### A search over the biaxial strain in the (0001) plane for a chosen strain normal to the plane of Cd5SeS4 (R3m)

For Cd5SeS4 (R3m), the goal is a strain normal to the plane of -0.884 % within 0.090 %, and PET-OMAD-S calculations in UPET are used to find the biaxial strain in the (0001) plane that achieves it. Runs were possible at -1, -0.5, +0.5 and +1 % and at no other settings, which limits the question to these points.

At +0.5 %, the initial run gives -0.450 %.

The value so far was too high. Because a crystal that is stretched in a plane usually gets thinner across it, the next run used +1 %, which gave -0.906 %. The value is therefore acceptable, and the search concludes after two runs in total.